### Finding a match for a specified elastic constant C11 among crystals of space group R3m

We searched among 10 crystals of space group R3m for one with an elastic constant C11 of 57.0 GPa, within 10.0 GPa, calculating the elastic constant C11 with PET-OMat-S in UPET for one candidate at a time.

Earlier calculations provide the volume per atom for each candidate, and these values are collected in the following table.

| candidate | volume per atom (Å³) |
|---|---|
| CaAlSbS | 30.99 |
| CoNi2Pt | 12.33 |
| HfTi4CN4 | 10.19 |
| ZnSiAsP | 21.01 |
| LiFe3Co3Si2Ge2 | 12.06 |
| BeCd4Te4Se | 32.23 |
| GeSnTeS | 27.15 |
| Al5CoNi | 14.09 |
| AlHgSbSe | 30.40 |
| Al3Ga4N7 | 11.28 |

For crystals of space group R3m, a larger volume per atom has mostly been found alongside a lower elastic constant C11 in earlier results, which informed the order in which candidates were examined. For the first candidate, CoNi2Pt, we obtain an elastic constant C11 of 371.7 GPa. As the value lies above the target, the search continued with CaAlSbS, which has a larger volume per atom of 30.99 Å³ and gives 72.0 GPa. Going by a linear estimate through the last two results, the target lies at a volume per atom near 31.92 Å³. Among the remaining crystals, BeCd4Te4Se is closest with 32.23 Å³, and it gives 58.8 GPa. This crystal is therefore the one sought, and the search ended after three runs.